Finding a crystal with a given band gap among crystals of space group Cmc2_1

Question: which of 9 crystals of space group Cmc2_1 has a band gap of 3.745 eV, within 0.090 eV? The band gap is calculated for one candidate at a time with r2SCAN in GPAW. Known formation energy per candidate, taken from previous calculations:

```
candidate	formation energy (eV/atom)
GeSnTe4	-0.0650
In4CO4	-1.0779
WP2	-0.4081
MoAsP	-0.4404
Na2GeO3	-1.9288
B3SbP2	-0.1084
Zn2CdS3	-0.9417
ZrMo2N3	-0.8631
Na2Se2S	-0.7681
```

Earlier results for crystals of space group Cmc2_1 show that a higher formation energy mostly goes with a smaller band gap. This guides the choice of the next candidate.

The first candidate, Na2Se2S, gives 0.991 eV. Being below the target, this result points to a crystal with a lower formation energy. Na2GeO3, whose formation energy is -1.9288 eV/atom, gives 3.775 eV. The target was 3.745 eV, and this crystal meets it. Search stopped after two runs.